Finding a target minimum direct gap within sheets that contain iodine

I look among 12 sheets that contain iodine for one with a minimum direct gap of 2.70 eV within 0.07 eV, calculating each candidate in turn with r2SCAN in GPAW. From earlier calculations, I already have the mean nearest-neighbour distance for every candidate:

| candidate | mean nearest-neighbour distance (Å) |
|---|---|
| Ag2IBr | 2.7898 |
| AsI3 | 2.8791 |
| GeIBr | 2.8916 |
| Tl2Pt4Bi3I3 | 2.7611 |
| KI | 3.4976 |
| SbAsI6 | 2.9065 |
| PbI2 | 3.2554 |
| BiSbI6 | 3.0530 |
| BiI3 | 3.1027 |
| ZrI2 | 2.9473 |
| Zn2PI | 2.4012 |
| SnI2 | 3.2036 |

Earlier results for sheets that contain iodine show that those with a larger mean nearest-neighbour distance mostly have a larger minimum direct gap. I used this to choose among the candidates.

My first calculation is for ZrI2 and gives 0.63 eV. That is too low, so I take a crystal with a larger mean nearest-neighbour distance next: KI, with 3.4976 Å. It gives 4.82 eV. A linear estimate gives a mean nearest-neighbour distance of about 3.2192 Å. The nearest remaining candidate is SnI2 with 3.2036 Å, and its result is 2.73 eV. This is the crystal I was looking for.